**Finding the right biaxial strain in the (001) plane for a chosen volume per atom in CoNi3Si3Ge (Pm)**

The goal is a volume per atom of 11.919 Å³ for CoNi3Si3Ge (Pm), give or take 0.020 Å³. The question is what biaxial strain in the (001) plane gets there. We use PBEsol calculations in the unnamed plane-wave code to find out. Runs were possible at a fixed set of settings only. These were -1, 0, +1 and +2 %.

We start at 0 %. The result is 12.029 Å³. The search tries -1 % next and gets 11.908 Å³. The reason for this choice is simple. The value was too high, and stretching a crystal usually gives it more volume.

That is within the tolerance, and the search ends. An interpolation between the runs puts the exact value of 11.919 Å³ at about -0.91 %.